This search asks which of 10 crystals of space group Pm that contain nitrogen reaches a bulk modulus of 148.43 GPa, with a tolerance of 7.00 GPa. The calculations use MACE-MPA-0 in MACE and treat the candidates one by one. Before we start, it helps to look at what earlier calculations tell us. The following table gives the volume per atom for each candidate.

| candidate | volume per atom (Å³) |
|---|---|
| YScAl2N4 | 13.12 |
| Sc3Al3Ga2N8 | 12.25 |
| TaNb2VC2N2 | 10.76 |
| Ti2V2CN | 11.79 |
| Ta2Nb4C3N3 | 11.30 |
| Zr4HfAlN6 | 11.64 |
| Ti2Ta2CN | 13.16 |
| Si5PbN8 | 11.58 |
| AlGa3In4N8 | 13.63 |
| Ti2Nb2CN | 13.26 |

Earlier work on crystals of space group Pm that contain nitrogen shows a trend that helps here, since a larger volume per atom tends to come with a lower bulk modulus. Following this trend, we can pick the next candidate more sensibly.

1. We begin with Ti2V2CN, whose bulk modulus comes out as 236.14 GPa.
2. Since the result is too high, the next candidate should have a larger volume per atom. YScAl2N4, at 13.12 Å³, gives 138.89 GPa.
3. The result is too low. Following our rule, we turn to Sc3Al3Ga2N8, which has a smaller volume per atom of 12.25 Å³, and obtain 151.69 GPa.

So this is the crystal we were looking for, with a result close enough to 148.43 GPa. The search took three runs.